**Finding a crystal with a chosen lattice parameter a among crystals of space group I4/m that contain tungsten**

Which of 10 crystals of space group I4/m that contain tungsten has a lattice parameter a of 6.04 Å, within 0.02 Å? To find out, I calculated the lattice parameter a with PBEsol in the unnamed code for one candidate after another.

For all candidates the mean atomic mass was known beforehand, as listed here.

```
candidate  mean atomic mass (u)
Ru4W                      117.6
Ta4W                      181.5
Pt4W                      192.8
CaWPb2O6                   73.4
Cu4W                       87.6
Ni4W                       83.7
Ca2ZnWO6                   42.5
Ir4W                      190.5
Pd4W                      121.9
Ba2CaWO6                   59.5
```

I chose candidates using a trend from earlier results for crystals of space group I4/m that contain tungsten. Within this group, a higher mean atomic mass is mostly accompanied by a larger lattice parameter a.

1. First I calculated Pd4W and got 6.17 Å.
2. The value lies above the target, so I went on to Ru4W, whose mean atomic mass is lower (117.6 u). It gave 6.04 Å.

The value is close enough to 6.04 Å, so this crystal is the one I wanted, found after two runs.